Search over 13 sheets that contain sulfur for an interlayer binding energy of 0.45 J/m², within 0.01 J/m². One PBE+D3(BJ) calculation per candidate, run in VASP 6.6.1.

Known layer spacings of the candidates, from earlier calculations:

```
candidate,form,layer spacing (Å)
Sb2TeSeS,"parallel, Te over Se",9.5257
MoS2,"parallel, S over S",6.6711
TaTeS,"turned 180°, S over Te",6.8858
NbSO,"turned 180°, O over Nb",5.4631
BeSiCS,"turned 180°, S over S",6.0737
GaSbSe2S,"parallel, Se over S",9.8811
TiS2,"turned 180°, S over Ti",5.7243
ScGaS3,"parallel, S over a deeper S",9.0419
ScInTe2S,"turned 180°, S over a deeper Te",9.3550
SnSeS,"parallel, S over S",5.9166
MoSeS,"parallel, S over Se",6.8242
Ga2SeS,"parallel, S over Ga",7.8079
BiSbS3,"parallel, S over S",10.0584
```

In earlier results for sheets that contain sulfur, layer spacing and interlayer binding energy mostly move in opposite directions: a larger layer spacing goes with a lower interlayer binding energy. The next candidate is chosen on that basis.

1. Run 1, MoSeS: 0.35 J/m².
2. Below target. Next is NbSO, with a smaller layer spacing of 5.4631 Å: 0.46 J/m².

That is within the tolerance around the target of 0.45 J/m², so this crystal is the answer. The search took two runs.